The aim is to find which of 9 crystals that contain tellurium has a band gap of 0.891 eV, within 0.040 eV. The band gap is calculated with PBEsol in Quantum ESPRESSO 7.5, one candidate at a time. The mean atomic mass is already known for each candidate and is listed in the following table.

```json
[
  {"candidate": "Mg2TeSe", "structure": "R-3m", "mean atomic mass (u)": 64},
  {"candidate": "GePb4TeSe4", "structure": "R3m", "mean atomic mass (u)": 134},
  {"candidate": "Mg4Hg2Te4SeS", "structure": "C2", "mean atomic mass (u)": 93},
  {"candidate": "ZrGeTe", "structure": "P4/nmm", "mean atomic mass (u)": 97},
  {"candidate": "Pb5TeS4", "structure": "I4/m", "mean atomic mass (u)": 129},
  {"candidate": "K2YTe2F", "structure": "Cmmm", "mean atomic mass (u)": 74},
  {"candidate": "NbAg3Te2S2", "structure": "Cmm2", "mean atomic mass (u)": 92},
  {"candidate": "CdHgTeSe", "structure": "R3m", "mean atomic mass (u)": 130},
  {"candidate": "Zn3CdTe2S2", "structure": "Cmm2", "mean atomic mass (u)": 78}
]
```

Among crystals that contain tellurium, a higher mean atomic mass has mostly gone together with a smaller band gap in earlier results, and the search uses this as a guide.

For CdHgTeSe, the first candidate, the result is 0.000 eV. Since the last result is too low, K2YTe2F is chosen next for its lower mean atomic mass of 74 u. The calculation gives 0.879 eV. The result falls within the tolerance, so this crystal is the one sought, found after two runs.